We next determine the strain along [001] under uniaxial stress that gives Ni8CO (P4/mmm) a density of 8.139 g/cm³, within 0.006 g/cm³, through a series of PBEsol calculations in the unnamed plane-wave code. Runs are available at 0, +1, +2 and +3 % and at no other settings.

The first run, at 0 %, gives 8.177 g/cm³.

The value so far is too high. Since stretching a crystal usually lowers its density, the next run moved to +1 %, which gave 8.136 g/cm³.

This is within the tolerance of the target value, so the search ends here after two runs.